**Target band gap for SrCaSn (Pnma): search over the share of Sn replaced by Ge**

Calculations with revTPSS in VASP 6.6.1 are used to find at which share of Sn replaced by Ge the band gap of SrCaSn (Pnma) comes to 0.34 eV, within 0.01 eV. The geometries used here come from a prior PBEsol relaxation. The choice of setting is limited to 0, 25, 50, 75 and 100 %.

We start at 0 %. The result is 0.27 eV.

The first run was at an end of the available range, and the result came out too low. This leaves settings on one side only. The next choice is 50 %, which gives 0.34 eV. This is within the tolerance, so the search ends.